# A search among crystals that contain cobalt for a prescribed net spin moment per atom

The target is a net spin moment per atom of 0.70 μB ± 0.07 μB. Among 13 crystals that contain cobalt, candidates are calculated one by one using WC (SIESTA). The volume per atom of the candidates, known from previous calculations, is listed below.

| candidate | volume per atom (Å³) |
|---|---|
| FeCo3 (Cmmm) | 10.71 |
| Ba2MnCoO5 (P4/mmm) | 13.25 |
| Mn2Co2Ni3Pd (Pmm2) | 11.37 |
| CoW (CsCl type) | 13.24 |
| MnFeCo3Ni3 (R-3m) | 10.66 |
| Co3Ge2S2 (R-3m) | 13.42 |
| BeCo3O4 (I-42m) | 9.75 |
| Fe3Co2Ni (P4/mmm) | 11.11 |
| CoRu5 (P-3m1) | 13.04 |
| CoNiRu2 (P2/m) | 12.46 |
| CoNi (R-3m) | 10.42 |
| Al2FeCo3 (P-3m1) | 11.28 |
| CoMoSi4 (Cmmm) | 12.83 |

Previous results for crystals that contain cobalt establish a tendency for the net spin moment per atom to be smaller where the volume per atom is larger. The search makes use of this. Initial candidate: CoNi, with 1.16 μB. Since the result is too high, the next candidate has a larger volume per atom. Mn2Co2Ni3Pd, with 11.37 Å³, gives 1.28 μB. Contrary to the rule, the result for Mn2Co2Ni3Pd is further from the target. Volume per atom therefore does not fully control the result. The next candidate, CoNiRu2, has a larger volume per atom of 12.46 Å³, chosen because the last result was too high. Its result is 0.67 μB. The crystal therefore matches the target of 0.70 μB within tolerance, after three runs.